# Screening crystals that contain magnesium for a target minimum direct gap

This memo tracks a search over 15 crystals that contain magnesium. Target minimum direct gap: 2.09 eV, within 0.10 eV. Runs use HSE06@PBE in GPAW, one crystal at a time. The crystal structures were relaxed beforehand with PBEsol.

The mean atomic mass of each candidate is already known:

| candidate | mean atomic mass (u) |
|---|---|
| Ca2MgHgI2N2 (Cmm2) | 73 |
| Mg2ZrO4 (Imma) | 29 |
| MgAgF3 (cubic perovskite) | 38 |
| MgZnO2 (P4/mmm) | 30 |
| Mg3Se2S (Cmc2_1) | 44 |
| MgZnO2 (R3m) | 30 |
| BaMgSO (R3m) | 52 |
| Sr2MgMoO6 (I4/m) | 39 |
| Mg4SiSnO8 (P3m1) | 27 |
| MgSiP2 (Pna2_1) | 29 |
| MgZn2HgS4 (P3m1) | 60 |
| Lu2MgS4 (I-42d) | 72 |
| CaMg2BiP (P3m1) | 66 |
| Mg5Cd3S8 (P3m1) | 45 |
| MgZn2O3 (Imm2) | 34 |

In earlier results for crystals that contain magnesium, mean atomic mass and minimum direct gap mostly move in opposite directions. A higher mean atomic mass points to a smaller minimum direct gap. The next candidate is picked on that basis.

1. Start: Mg4SiSnO8, with a minimum direct gap of 4.74 eV.
2. Too high. Next is a crystal with a higher mean atomic mass: MgZn2HgS4, at 60 u. It gives 2.02 eV.

This is the crystal that was looked for. The search ends after two runs.